The task: find one of 10 crystals that contain strontium whose static permittivity is 16.09, within 1.00. We calculate candidates one by one with PBE in Quantum ESPRESSO 7.5.

Earlier work gives us the band gap for all candidates. The table collects them.

```
candidate            band gap (eV)
Sr3PbF8 (Pm-3m)              5.251
SrBrF (P4/nmm)               5.009
SrCl2 (fluorite)             5.239
CsSrCl3 (Cmcm)               5.242
Sr2TiSnO6 (I4/m)             2.826
Sr2Li2Mg2O5 (P-3m1)          3.292
SrH2 (Pnma)                  3.136
SrTiO3 (R3m)                 2.192
SrCN2 (R-3m)                 3.236
SrMg2N2 (P-3m1)              1.728
```

Earlier results for crystals that contain strontium show that those with a larger band gap mostly have a lower static permittivity. We use this to guide the choice.

The first candidate is SrCl2. Its static permittivity comes out as 8.54. Below the target. Next comes SrBrF, with a smaller band gap of 5.009 eV. It gives 10.08. The value falls short. We choose Sr2Li2Mg2O5, whose band gap of 3.292 eV is smaller. The calculation yields 16.36. This is the crystal we are looking for, so the search ends.